The aim is to identify, among 14 hafnium vacancies, a crystal whose defect formation energy is 14.12 eV within 0.50 eV. Candidates are calculated sequentially with PBEsol, using VASP 6.6.1. The outward shift of the neighbours of each candidate is known from earlier calculations and is listed below.

| candidate | crystal structure | defect | mean outward shift of neighbours (Å) |
|---|---|---|---|
| HfV2 | cubic Laves | Hf vacancy, cell of 23 atoms | 0.102 |
| Hf2NbC3 | I4/mmm | Hf vacancy, cell of 29 atoms | 0.068 |
| ZrHfTiN3 | P3m1 | Hf vacancy, cell of 23 atoms | 0.088 |
| Hf2Si2PI | P4mm | Hf vacancy (next to 4 I and 4 Si), cell of 23 atoms | -0.046 |
| Hf2N2O | I4/mmm | Hf vacancy, cell of 24 atoms | 0.109 |
| ZrHf2SnO8 | Pmmm | Hf vacancy (site 2 of 2), cell of 23 atoms | 0.164 |
| Hf2TiSi6 | C222 | Hf vacancy, cell of 35 atoms | -0.052 |
| Zr2Hf2CN3 | Imm2 | Hf vacancy (next to 2 C and 4 N), cell of 31 atoms | 0.092 |
| ZrHf6InN8 | Fm-3m | Hf vacancy, cell of 31 atoms | 0.066 |
| Hf3Ge2 | P4/mbm | Hf vacancy (4-fold site), cell of 29 atoms | -0.033 |
| ZrHfSe4 | I-4m2 | Hf vacancy, cell of 29 atoms | 0.012 |
| HfSiC2 | P6_3mc | Hf vacancy, cell of 31 atoms | 0.048 |
| HfTaSi2 | P4/mmm | Hf vacancy, cell of 31 atoms | -0.203 |
| Hf5CN4 | R-3m | Hf vacancy (site 2 of 3), cell of 29 atoms | 0.071 |

The selection relies on a trend seen in earlier results for hafnium vacancies: a larger outward shift of the neighbours mostly accompanies a higher defect formation energy. For the first candidate, the Hf vacancy in ZrHf2SnO8, the defect formation energy comes out as 17.97 eV. As the result lies above the target, the Hf vacancy in ZrHfTiN3 is chosen next for its smaller outward shift of the neighbours of 0.088 Å. It yields 3.40 eV. A linear estimate from the last two results puts the target near an outward shift of the neighbours of 0.144 Å. The nearest remaining candidate is the Hf vacancy in Hf2N2O (0.109 Å), which yields 14.05 eV. This meets the target within the tolerance, and the crystal sought is thus identified.